The task is to find the biaxial strain in the (0001) plane that brings the density of ZrHfSe2S2 (P-3m1) to 6.114 g/cm³, within 0.020 g/cm³. Each run is a calculation with PBE+D3(BJ) in VASP 6.6.1. The allowed settings are -2, -1, 0, +1 and +2 %, and no others.

A first calculation at 0 % yields 5.933 g/cm³. Physics helps here: stretching a crystal usually lowers its density. The current value is too low. So we move to -2 %. Its result is 6.122 g/cm³. That completes the search. The answer is -2 %, with a value of 6.122 g/cm³, after two runs.